Search among crystals that contain iron for a target net spin moment per atom

The question addressed was which of 12 crystals that contain iron would have a net spin moment per atom of 0.45 μB with a tolerance of 0.06 μB. Calculations with PBE in Quantum ESPRESSO were performed on one candidate at a time.

Values of the density of states near the Fermi level for each candidate were available from earlier calculations and are listed in the following table.

```
candidate,structure,DOS within 0.2 eV of the Fermi level (states/eV per atom)
SrFeNO2,P4/mmm,0.4
GaFe2Co,Heusler,1.1
FeCoNi2,F-43m,1.1
Fe2Co2NiPt,P4/mmm,0.9
Fe4CoNi2Pt,P4mm,1.1
Ga2Fe3Co3Ag2,P4mm,0.6
FeNi6Pt,Fm-3m,1.2
Sc3FeC4,Immm,0.4
Fe2Ni5Pt3,P4/mmm,1.1
Fe2CoPt,R3m,0.9
La2CrFeO6,P4/mmm,0.5
FeNiCl4,Cmmm,0.8
```

The choice of candidates was guided by earlier results for crystals that contain iron, in which the net spin moment per atom was mostly larger where the density of states near the Fermi level was higher.

GaFe2Co was calculated first, and its net spin moment per atom was found to be 1.55 μB.

To lower the result, a candidate with a lower density of states near the Fermi level was selected, namely Ga2Fe3Co3Ag2 (0.6 states/eV per atom). It gave 1.27 μB.

Being too high, the result led to the choice of SrFeNO2, a crystal with a lower density of states near the Fermi level of 0.4 states/eV per atom, which yielded 0.43 μB.

The crystal was therefore the one sought, and the search concluded.